Searching for a wanted electron affinity across films with (11-20) faces

Our goal is a crystal with an electron affinity of 2.31 eV, within 0.06 eV, chosen from 11 films with (11-20) faces. The calculations use optB88-vdW in CP2K, and we run them for one candidate at a time. The atomic positions and cell shapes come from an earlier relaxation with PBEsol. Here are the candidates together with their band gaps, taken from earlier calculations.

| candidate | crystal structure | film | band gap (eV) |
|---|---|---|---|
| AlGa4As3P2(11-20) | R3m | 5.9 Å | 0.323 |
| Al2SbAs(11-20) | R3m | 12.6 Å | 0.815 |
| GaBSb2(11-20) | P3m1 | 4.0 Å | 0.910 |
| Mg3P2(11-20) | P-3m1 | 12.4 Å | 0.922 |
| AlInSbAs(11-20) | R3m | 4.3 Å | 1.567 |
| Al3In2B5N10(11-20) | – | 7 Å, In at the surface | 0.701 |
| KLuF4(11-20) | R-3m | 5.8 Å | 5.784 |
| AlBN2(11-20) | – | 7 Å, Al at the surface | 2.450 |
| SrAlGeH(11-20) | P3m1 | 8.5 Å | 0.558 |
| Zn5SeS4(11-20) | R3m | 3.8 Å | 2.815 |
| SiGe2Sn(11-20) | R3m | 4.1 Å, H-capped | 1.978 |

Among films with (11-20) faces, a larger band gap mostly goes together with a smaller electron affinity, as earlier results show. This gives us a useful hint for choosing the next candidate.

1. Our first choice is AlBN2(11-20), and the calculation gives 2.76 eV.
2. To bring the value down, a crystal with a larger band gap is needed. Zn5SeS4(11-20), with a band gap of 2.815 eV, gives 3.45 eV.
3. The result for Zn5SeS4(11-20) moved away from the target, against the rule of thumb. So the band gap is not all that matters here. We continue the search. Since the value exceeds the target, the next candidate should have a larger band gap. The calculation for KLuF4(11-20), whose band gap is 5.784 eV, gives 2.31 eV.

We can stop here: this crystal meets the target of 2.31 eV.